The task is to find which of 10 crystals with the Heusler structure has a density of 11.32 g/cm³, within 0.10 g/cm³. The density is calculated for one candidate at a time, with PBEsol in SIESTA.

The following list gives the known mean atomic mass for all candidates.

```
candidate  mean atomic mass (u)
LiGa2Pd                    63.2
ZrAlNi2                    58.9
FeRu2Si                    71.5
MnAlRu2                    71.0
ZnNi2Pb                    97.5
NiCu2Sn                    76.1
Li2LaPb                    90.0
ZrGaNi2                    69.6
ZrInNi2                    80.9
Li2MgPb                    61.3
```

Since earlier results for crystals with the Heusler structure show that a higher mean atomic mass mostly comes with a higher density, we choose the next candidate with this in mind. The first candidate is ZrAlNi2, whose density comes out at 7.03 g/cm³. The result is too low, so we pick Li2LaPb, which has a higher mean atomic mass of 90.0 u. Its calculation gives 6.78 g/cm³. The result for Li2LaPb does not follow the expected trend and lies further from the target. So the mean atomic mass is not all that counts, and the search goes on. Since the result is below the target, we turn to a crystal with a higher mean atomic mass, namely ZnNi2Pb (97.5 u). It gives 11.38 g/cm³. We have therefore found the crystal in question and can stop here.